Among 12 crystals of three elements, we are looking for a basal-plane product of resistivity and mean free path of 15.324 ×10⁻¹⁶ Ω m², within 1.000 ×10⁻¹⁶ Ω m², calculating one candidate after another with PBE+D3(BJ) in VASP. We already have the volume per atom for all candidates from earlier work, as follows.

| candidate | structure | volume per atom (Å³) |
|---|---|---|
| TaMoSe4 | P-6m2 | 20.331 |
| PdTeS | P3m1 | 19.766 |
| V2TeSe3 | P3m1 | 19.975 |
| NbMoSe4 | P-6m2 | 20.392 |
| WSnSe4 | P-6m2 | 22.328 |
| HfTeS | P3m1 | 25.119 |
| PtSnSe4 | P-3m1 | 22.543 |
| PtTeSe | P3m1 | 21.776 |
| GaSbTe3 | R3m | 28.585 |
| TaSnSe4 | P-6m2 | 22.764 |
| ReSnSe4 | P-6m2 | 22.272 |
| ZrNbSe4 | P-3m1 | 22.337 |

Among crystals of three elements, a larger volume per atom has mostly gone with a larger basal-plane product of resistivity and mean free path in earlier results, so that is our guide here. We began with HfTeS, whose basal-plane product of resistivity and mean free path comes out at 39.541 ×10⁻¹⁶ Ω m². To bring the value down to the target, we chose a crystal with a smaller volume per atom, namely ZrNbSe4 at 22.337 Å³. The result is 16.009 ×10⁻¹⁶ Ω m². So this is the crystal we were looking for, and the search ends after two runs.